The aim is to find the biaxial strain in the (0001) plane that brings the in-plane stress of Zn2SeS (P3m1) to −3.54 GPa, within 0.30 GPa. Each run is a PBEsol calculation in VASP. For reference, the available settings are -2.4, -1.2, +1.2 and +2.4 %, and no others.

We begin at +1.2 %, which gives 1.64 GPa.

The current value is too high. From physics, more stretching needs more tensile stress, so the search steps to −2.4 %. This gives −3.61 GPa.

The result meets the target within the tolerance, which ends the search after two runs.